To find which of 11 crystals of two elements has a band gap of 1.82 eV within 0.20 eV, candidates are calculated singly with PBE in SIESTA 5.4.2. The crystal structures were relaxed beforehand with r2SCAN. The mean atomic mass is already known for each candidate:

```
candidate          mean atomic mass (u)
TiAl2 (I4/mmm)                       34
Hf3N4 (I-43d)                        84
BaSe2 (C2/c)                         98
Al2O3 (C2/m)                         20
SiO2 (P3_221)                        20
MgO (zinc blende)                    20
NaBr (Cmcm)                          51
InPd3 (I4/mmm)                      109
MgHf (Cmcm)                         101
SiC (WC type)                        20
TaMo2 (Fmmm)                        124
```

Earlier data on crystals of two elements show that the band gap is mostly smaller where the mean atomic mass is higher. This holds for crystals of two elements and directs the search.

First, MgHf is calculated: 0.00 eV. The result falls short of the target. Hf3N4, whose mean atomic mass is lower at 84 u, follows and gives 1.81 eV. The search ends with this crystal, which meets the target of 1.82 eV after two runs.